For In2S3 (Imm2), the share of S replaced by Te is adjusted until the calculated volume per atom lies within 0.50 Å³ of 34.82 Å³. All runs use PBEsol in the unnamed plane-wave code. Only the settings 0, 33.3, 50, 83.3 and 100 % can be computed.

The search begins at 0 %, where the value obtained is 25.69 Å³.

With 50 %, the next run gives 30.65 Å³. This setting was chosen because the first run, made at the outermost available setting, gave a value below the target, which leaves settings on one side only.

The previous step did not go far enough, so the setting is moved on in the same direction, to 83.3 %. This gives 33.91 Å³.

A straight line through the last two runs reaches the target at about 93 %. The nearest available setting is 100 %, which gives 35.05 Å³.

The result lies within the tolerance, so the search ends here.